Which of 14 films with (100) faces reaches an electron affinity of 0.50 eV, within 0.10 eV, is settled by calculation. With PBE in SIESTA 5.4.2, the candidates are treated one at a time. Before these calculations were made, the structures were relaxed with PBEsol, a different method.

Previous calculations provide the band gap for all candidates. They are shown in the table that follows.

```
candidate,crystal structure,film,band gap (eV)
Sr2LiReO6(100),I4/m,11.0 Å,0.662
Zn5Te2S3(100),C2,4.5 Å,2.510
K2PtH4(100),I4/mmm,8.5 Å,2.711
SrHfO3(100),I4/mcm,5.7 Å,3.975
ZnCd2S3(100),C2,18.0 Å,1.892
LaClO(100),P4/nmm,4.1 Å,4.732
CsCNO(100),Pnma,3.9 Å,5.251
Sr2MgB2S6(100),C2/m,4.8 Å,1.989
Si2Ge3Sn(100),I-4m2,"6.1 Å, H-capped",1.136
TaNbO5(100),Pmn2_1,7.7 Å,2.378
Al3In2P5(100),Imm2,8.0 Å,1.517
MgSiN2(100),Pna2_1,10.6 Å,2.250
ZnSiN2(100),Pna2_1,5.2 Å,2.434
Si5C(100),I-4m2,"3.6 Å, H-capped",0.968
```

Earlier results for films with (100) faces show that those with a larger band gap mostly have a smaller electron affinity. This guides the choice of the next candidate. We begin with MgSiN2(100) and obtain 2.34 eV. To bring the value down, we move to a larger band gap and take SrHfO3(100), at 3.975 eV. The calculation gives 0.89 eV. Joining the last two results by a straight line, we expect the target at a band gap of about 4.439 eV. Among those left, LaClO(100) (4.732 eV) is nearest and gives 2.09 eV. Contrary to the rule of thumb, LaClO(100) lies further from the target. Evidently the band gap is not the whole story, and we continue. Since the value is too high, the next candidate is CsCNO(100), with a larger band gap of 5.251 eV. Its result is 0.49 eV. This crystal satisfies the search, which ends here after four runs.